The aim here is to find which of 8 cadmium-doped crystals that contain phosphorus has a substitution energy of 2.1 eV within 0.1 eV, calculating the substitution energy with PBE in the unnamed plane-wave code for one candidate at a time.

Known from earlier work, the change in volume per atom of each candidate appears in the table below.

| candidate | crystal structure | defect | change in volume (%) |
|---|---|---|---|
| AlGa3As2P2 | Cm | Cd-doped, cell of 32 atoms | 1.3 |
| Al2GaInAsP3 | Cm | Cd-doped, cell of 48 atoms | 0.8 |
| InTlP2 | Cm | Cd-doped, −2% biaxial strain in the (11-20) plane, cell of 36 atoms | -0.1 |
| Ga4In2Sb5P | Pm | Cd-doped, cell of 24 atoms | -0.7 |
| Al4In4Sb3AsP4 | R3m | Cd-doped, cell of 32 atoms | -0.2 |
| NaSrIn3P4 | P-43m | Cd-doped, cell of 36 atoms | 1.3 |
| AlTlAsP | R3m | Cd-doped, cell of 32 atoms | -1.1 |
| Li2AuP | P6_3/mmc | Cd-doped, cell of 32 atoms | 1.6 |

Since earlier results for cadmium-doped crystals that contain phosphorus mostly pair a larger change in volume per atom with a higher substitution energy, candidates were chosen with this in mind.

For Cd-doped AlGa3As2P2, the first candidate, the calculated substitution energy is 1.6 eV. The value is too low, which points to a crystal with a larger change in volume per atom, and Cd-doped Li2AuP, whose change in volume per atom is 1.6 %, yields 2.1 eV. The value is close enough to 2.1 eV to identify this crystal as the one sought, after two runs.